# Finding a suitable maximum zone-centre phonon frequency without LO shift among crystals of space group R3m

One by one, 13 crystals of space group R3m are calculated with MACE-MPA-0 in MACE, with the goal of finding a maximum zone-centre phonon frequency without LO shift of 578 cm⁻¹ within 20 cm⁻¹. For each candidate, the table below lists the bulk modulus obtained in earlier calculations.

| candidate | bulk modulus (GPa) |
|---|---|
| NaAgO | 52.08 |
| GaIn4Sb5 | 42.06 |
| HfTiWC2 | 229.88 |
| ZrMoCN | 227.47 |
| LiGaAsI | 31.00 |
| Mg3Cd4O7 | 90.82 |
| CaZnO2 | 88.29 |
| AlGa3Sb2As2 | 52.38 |
| CrAgSeS | 69.37 |
| ZnAu2Sn2Pb | 50.32 |
| MgMnSeS | 71.64 |
| Al8SbP7 | 89.05 |
| Ge4SeS7 | 59.87 |

Earlier results give a useful pointer here: among crystals of space group R3m, those with a higher bulk modulus tend, in most cases, to have a higher maximum zone-centre phonon frequency without LO shift as well. The search starts with Al8SbP7, whose maximum zone-centre phonon frequency without LO shift is found to be 453 cm⁻¹. As the value is too low, the next candidate should have a higher bulk modulus. For Mg3Cd4O7, with 90.82 GPa, the calculation gives 568 cm⁻¹. This crystal is therefore the one being looked for, and the search stops.